Which of the crystals that contain aluminium has the wanted minimum direct gap?

The task is to find, among 12 crystals that contain aluminium, a crystal whose minimum direct gap is 1.759 eV. A deviation of 0.100 eV is allowed. The calculations use revPBE in Elk, one crystal after another. Structure relaxation was done earlier, with PBEsol. The table lists the known mean atomic mass of each candidate.

\begin{tabular}{lrr}
\hline
candidate & structure & mean atomic mass (u) \\
\hline
AlGa3As2P2 & P-4m2 & 56 \\
AlGa2InP4 & P-4m2 & 51 \\
GaAlP2 & P-4m2 & 40 \\
InAlSb2 & P-4m2 & 96 \\
ScAlN2 & P4/mmm & 25 \\
Al3InP4 & P-43m & 40 \\
Al4SbAs3 & Amm2 & 57 \\
AlCuO2 & R-3m & 31 \\
AlN & wurtzite & 20 \\
AlGa2InAs4 & P-4m2 & 73 \\
AlF3 & ReO3 type & 21 \\
AlSb & wurtzite & 74 \\
\hline
\end{tabular}

To choose, we look at earlier results for crystals that contain aluminium. There, a smaller minimum direct gap mostly goes with a higher mean atomic mass.

First we calculate AlGa2InAs4. This gives 0.533 eV. This is too low. So we pick a crystal with a lower mean atomic mass: AlGa3As2P2, with 56 u. It gives 1.305 eV. By a linear estimate, the target needs a mean atomic mass of about 46 u. The nearest crystal left is AlGa2InP4, with 51 u. Its value is 1.527 eV. The value is below the target. The next candidate should have a lower mean atomic mass. We take GaAlP2, whose mean atomic mass is 40 u. The result is 1.740 eV. This matches the target of 1.759 eV, so this crystal is the answer.